# Pressure as a route to a target lattice parameter a in Si3Ge2SnC2 (Pm)

For Si3Ge2SnC2 (Pm), we seek the pressure at which the lattice parameter a comes to 4.7109 Å within 0.0100 Å, using rev-vdW-DF2 calculations in CP2K 2026.2. Calculations are available only at 0, 5, 10, 15 and 20 GPa, so the answer must be chosen from these settings.

In the first run, at 0 GPa, the value obtained is 4.9920 Å.
It is known that pressure usually shortens the lattice parameters. The present value is too high, so the search moves to 10 GPa and obtains 4.8307 Å.
Moving on in the same direction to 15 GPa gives 4.7680 Å, since the previous step had not gone far enough.
A linear estimate from the last two results puts the target at about 19.6 GPa, so the run is made at 20 GPa, the closest setting available, and gives 4.7135 Å.
The result is within the tolerance, which ends the search after four runs.

All runs discussed so far are collected in the following table in chronological order.

```
pressure (GPa),a (Å)
0,4.9920
10,4.8307
15,4.7680
20,4.7135
```